Formation energy screening of crystals of space group I222 against a target value

The aim is to find which of 13 crystals of space group I222 has a formation energy of -1.27 eV/atom, to within 0.10 eV/atom. The formation energy is calculated for one candidate at a time with r2SCAN in VASP 6.6.1.

The mean atomic mass is already known for every candidate and is listed below.

```
candidate    mean atomic mass (u)
GaInS2                      62.17
GaInTe2                    109.94
Al2GaInSe4                  69.30
BaTiAg2S4                   66.15
AlGaIn2Se4                  80.28
GaInSe2                     85.62
SrAu2SiS4                   79.74
CaAu2SiS4                   73.79
KNaAlGaTe4                  83.65
Zr6HfMoO16                  44.91
GaTlS2                      84.56
HfTa4NbSi12                 74.01
ZrHf4GeO12                  59.43
```

For crystals of space group I222, previous results indicate that the formation energy is mostly higher where the mean atomic mass is higher, and the search makes use of this.

A first calculation, for CaAu2SiS4, returns -0.90 eV/atom.

Since the result is above the target, Al2GaInSe4 is chosen next for its lower mean atomic mass of 69.30 u. Its result is -0.54 eV/atom.

Al2GaInSe4 does not follow the expected trend: its result is further from the target. The mean atomic mass alone is therefore not a reliable guide, and the search carries on. Since the result is above the target, ZrHf4GeO12 is chosen next for its lower mean atomic mass of 59.43 u. Its result is -3.21 eV/atom.

Drawing a straight line through the two latest results gives a mean atomic mass of about 66.60 u. BaTiAg2S4, with 66.15 u, is the nearest of those remaining and gives -1.27 eV/atom.

With this the search is complete after four runs: this is the crystal required.